### Matching a target in-plane stress in SiGe (Pmma) by varying the biaxial strain in the (100) plane

The in-plane stress of SiGe (Pmma) is to be brought to -4.39 GPa, within 0.40 GPa. The required biaxial strain in the (100) plane is found by runs with MACE-MPA-0, done in MACE 0.3.16. Available settings: -2.4, -1.2, +1.2 and +2.4 %. No other settings can be run.

The search is started at -1.2 %. The result is -2.05 GPa.

The present value is too high. The side to search is set by a known relation: more stretching needs more tensile stress. Accordingly -2.4 % is used. It yields -4.24 GPa. The result is close enough to -4.39 GPa, and the search is complete.